The question was which strain along [010] under uniaxial stress brings the volume per atom of MnCoPdPt (Pmmm) to 13.86 Å³, give or take 0.01 Å³. I answered it with PBE runs in VASP. We can only run it at -2.4, -1.6, -0.8 and 0 %.

I started at -2.4 %. That gave 13.83 Å³. The value is too low. From physics, stretching a crystal usually gives it more volume. So the next run uses -1.6 %. The result is 13.86 Å³. This lies within the tolerance of the target. The search took two runs.